The task is to find the share of Au replaced by Pt at which AgAu4 (P-1) has a lattice parameter b of 4.9326 Å, give or take 0.0100 Å. We use EAM in LAMMPS and try one setting after another. Only 0, 25, 62.5, 75 and 100 % are available as settings for the runs, and any answer must be chosen from among them.

We begin with a first run at 75 %, which gives 4.8774 Å. The value falls short of the target, but we need a second point to see the trend. At 25 % we obtain 4.9569 Å. The target is bracketed by the runs at 25 % and 75 %. A run at 62.5 %, between them, gives 4.9044 Å. Here the search ends without a match. The settings 25 % and 62.5 % sit next to each other, and the target 4.9326 Å falls between their results, but both miss it by more than the tolerance allows. The nearest is 25 %, which gives 4.9569 Å, and drawing a straight line between the two results suggests the target would be met at about 42 %.

Before moving on, let us collect the runs we have just described in one table, keeping the order in which they were done.

```
share replaced (%)   b (Å)
75                  4.8774
25                  4.9569
62.5                4.9044
```